Looking through crystals that contain potassium for a target value of formation energy

Target: a formation energy of -2.423 eV/atom, within 0.050 eV/atom, for one of 13 crystals that contain potassium. Calculations are done one at a time with TPSS in VASP. From previous calculations, the mean nearest-neighbour distance of each candidate is listed below.

| candidate | structure | mean nearest-neighbour distance (Å) |
|---|---|---|
| KGaIn2 | F-43m | 3.258 |
| KYMgN2 | P-4m2 | 2.425 |
| K2PtI6 | Fm-3m | 2.995 |
| KSbS2 | R-3m | 2.900 |
| KZn2 | cubic Laves | 3.074 |
| K2GeSnSb2 | P3m1 | 3.068 |
| KBiS2 | R-3m | 2.953 |
| KBi2 | cubic Laves | 3.579 |
| KCdF3 | cubic perovskite | 2.409 |
| KLiTe | P4/nmm | 3.103 |
| K2Mg2SbP | P4mm | 3.011 |
| KGeSb | P6_3mc | 2.965 |
| KPb2 | cubic Laves | 3.567 |

Among crystals that contain potassium, a larger mean nearest-neighbour distance mostly goes with a higher formation energy, according to earlier results. The choice follows this. For KZn2, taken first, the formation energy is 0.216 eV/atom. To bring the value down, KCdF3 is chosen (mean nearest-neighbour distance 2.409 Å, smaller). Result: -2.409 eV/atom. That matches. Search done after two runs.